Out of 11 films that contain silicon, which one has an ionisation energy of 6.6 eV, within 0.1 eV? We calculate ionisation energy one candidate at a time with PBEsol in GPAW.

From earlier calculations we already know the band gap for every candidate. The table lists them.

| candidate | crystal structure | film | band gap (eV) |
|---|---|---|---|
| Al2Si2O7(001) | C2/c | 4.4 Å | 3.841 |
| SiGeN2O(001) | P2_1 | 4.8 Å | 2.512 |
| Li2CdSiO4(100) | C2/m | 9.6 Å | 2.223 |
| Si2Sn(101) | I4_1/amd | 12.0 Å, H-capped | 0.495 |
| ZrSiO4(100) | I-4m2 | 5.6 Å | 3.195 |
| Si2Ge3Sn(010) | Cm | 4.0 Å, H-capped | 1.898 |
| Si2Ge(11-20) | P3m1 | 7.8 Å, H-capped | 1.122 |
| SiO2(001) | P4_12_12 | 21.1 Å | 3.879 |
| Si2GeSn(11-20) | P3m1 | 4.0 Å, H-capped | 2.466 |
| Y2Si2O7(010) | P2_1/c | 10.8 Å | 4.202 |
| Si3GeC2(100) | Imm2 | 9.4 Å | 0.507 |

For films that contain silicon, a larger band gap has mostly gone with a higher ionisation energy in earlier results, so that's a useful guide here.

We begin with ZrSiO4(100) and get an ionisation energy of 5.9 eV.

This is too low. A crystal with a larger band gap is next. This is Al2Si2O7(001), with a band gap of 3.841 eV. It gives 6.3 eV.

Since the result is below the target, we pick Y2Si2O7(010) with its larger band gap of 4.202 eV. That gives 6.5 eV.

This one meets the target of 6.6 eV within the tolerance, which makes it the crystal we were after.